The aim is to identify the pressure for which InSb (P4/mmm) exhibits a volume per atom of 27.7 Å³ within 0.1 Å³. The calculations employ PBEsol as implemented in SIESTA. Calculations could be carried out only at 0, 0.5, 1 and 1.5 GPa.

The first run, at 0 GPa, gives 28.5 Å³. The value obtained so far is too high. Since pressure lowers the volume per atom, the next run used 0.5 GPa, which gave 28.2 Å³. A straight line through the last two runs reaches the target at approximately 1.33 GPa. The nearest available setting, 1.5 GPa, gives 27.7 Å³. This falls within the tolerance, and the search is accordingly concluded.